## Finding a target formation energy among crystals of space group R-3c

I want to find which of 14 crystals of space group R-3c has a formation energy of -1.9784 eV/atom, within 0.1000 eV/atom. I calculate the formation energy for one candidate at a time with PBEsol in VASP. Earlier calculations give the following volumes per atom for the candidates:

| candidate | volume per atom (Å³) |
|---|---|
| CuAg2Sn3 | 21.1 |
| PtPb4O6 | 16.2 |
| LiBiS3 | 21.6 |
| LiOsO3 | 9.8 |
| HgGeO3 | 10.8 |
| LuAsO3 | 13.6 |
| Al2O3 | 8.6 |
| YCoO3 | 10.0 |
| Fe2S3 | 13.1 |
| CaNbO3 | 12.2 |
| CaSe3C | 25.7 |
| In2O3 | 12.8 |
| Ga2O3 | 9.7 |
| Au2I3 | 30.1 |

From what I have seen before for crystals of space group R-3c, the volume per atom and the formation energy tend to rise together. I pick candidates on that basis. I started with In2O3 and got -1.6615 eV/atom. The result is above the target, so I picked HgGeO3, with a smaller volume per atom of 10.8 Å³. Result: -1.0878 eV/atom. HgGeO3 went the wrong way, contrary to the rule of thumb. Clearly the volume per atom is not the only factor. To bring the value down I chose Al2O3, whose volume per atom of 8.6 Å³ is smaller. Its result is -3.1493 eV/atom. A straight line through the last two results puts the target at a volume per atom of about 9.8 Å³. Among those left, LiOsO3 comes nearest (9.8 Å³), and it gives -1.4016 eV/atom. That is too high, so next is a crystal with a smaller volume per atom: Ga2O3, at 9.7 Å³. It gives -1.9579 eV/atom. Close enough to -1.9784 eV/atom. This is the one.